Among 14 crystals of space group I4_1/amd, we look for one with a Young's modulus of 144 GPa within 20 GPa. PBEsol calculations in the unnamed code handle one candidate after the other. Earlier calculations give the volume per atom of each candidate, listed below.

| candidate | volume per atom (Å³) |
|---|---|
| TaBO4 | 8.83 |
| Au2Pb | 20.97 |
| CaHfN2 | 12.63 |
| TaGaO4 | 11.02 |
| SnO2 | 13.74 |
| TaAlO4 | 10.57 |
| Co3Ni2Pt | 11.28 |
| TiB | 10.36 |
| HfO2 | 13.92 |
| NbO2 | 11.64 |
| HfGeO4 | 11.60 |
| IrO2 | 12.00 |
| TaB2 | 9.02 |
| WB | 10.26 |

The search draws on a trend from earlier results: crystals of space group I4_1/amd with a larger volume per atom mostly have a lower Young's modulus.

First, we calculate TaBO4 and obtain 416 GPa. The result exceeds the target. We pick SnO2, with a larger volume per atom of 13.74 Å³, and obtain 136 GPa. This is the crystal the search looks for, so the search stops.